Finding the biaxial strain in the (11-20) plane that gives InSb (wurtzite) a chosen density

At which biaxial strain in the (11-20) plane does the density of InSb (wurtzite) come to 5.322 g/cm³, within 0.020 g/cm³? Calculations with PBE in GPAW 26.7.0 answer this. Runs are available only at the following settings: 0, +1.2, +2.4 and +3.6 %.

The search starts at 0 %, which gives 5.443 g/cm³. So far the result is too high. It is known that stretching a crystal usually lowers its density, which points the search toward +1.2 %. That run gives 5.358 g/cm³. The direction was right, but the step was too small. At +3.6 %, further along, the result is 5.179 g/cm³. The target sits between what +1.2 % and +3.6 % give, so the run at +2.4 % comes next and yields 5.269 g/cm³. Between +1.2 % and +2.4 % there is no available setting, and neither of them comes within the tolerance of the target. The target, 5.322 g/cm³, still lies between their two results. The closer of the pair is +1.2 %, at 5.358 g/cm³, and a straight-line estimate places the target at about +1.7 %.